# Which strain along [1-100] under uniaxial stress gives TiMoS4 (P-6m2) the mean nearest-neighbour distance I want

At which strain along [1-100] under uniaxial stress does the mean nearest-neighbour distance of TiMoS4 (P-6m2) reach 2.4090 Å, within 0.0005 Å? I answered this with rev-vdW-DF2 calculations in VASP. The only settings available for runs are -1.5, -1, -0.5 and 0 %.

Starting at 0 %, I get 2.4195 Å.
The result so far is too high. Since stretching a crystal usually moves its atoms apart, I moved to −1 %, which gives 2.4127 Å.
By a straight line through the two latest results the target lies at about −1.54 %. At −1.5 %, the closest available, I get 2.4093 Å.
This meets the target of 2.4090 Å within the tolerance, and I stopped after three runs.